Which of these 9 crystals that contain mercury comes to a maximum atomic spin moment of 4.338 μB, within 0.200 μB? Each is calculated in turn with r2SCAN using VASP 6.6.1.

Known from earlier work, the volume per atom of each candidate is shown below.

<table>
<tr><th>candidate</th><th>volume per atom (Å³)</th></tr>
<tr><td>LiNdHg2 (Heusler)</td><td>24.57</td></tr>
<tr><td>Cs4Ni3HgF12 (R-3m)</td><td>17.00</td></tr>
<tr><td>TiHg (P4/nmm)</td><td>18.84</td></tr>
<tr><td>V2HgP4O14 (P-1)</td><td>12.30</td></tr>
<tr><td>Eu2HgTe2Se (I4/mmm)</td><td>31.97</td></tr>
<tr><td>MnCu4HgGe2Te8 (Amm2)</td><td>28.28</td></tr>
<tr><td>Mn4Hg2SeS5 (P3m1)</td><td>24.12</td></tr>
<tr><td>LiErHg2 (Heusler)</td><td>21.85</td></tr>
<tr><td>LiGdHg2 (Heusler)</td><td>22.56</td></tr>
</table>

Among crystals that contain mercury, a larger volume per atom has mostly gone with a larger maximum atomic spin moment in earlier results, and the search uses this.

First comes LiNdHg2, whose maximum atomic spin moment is 3.190 μB. This is too low, so a crystal with a larger volume per atom is next: MnCu4HgGe2Te8, with 28.28 Å³. It gives 4.347 μB. This result lies within the tolerance, which identifies the crystal being searched for.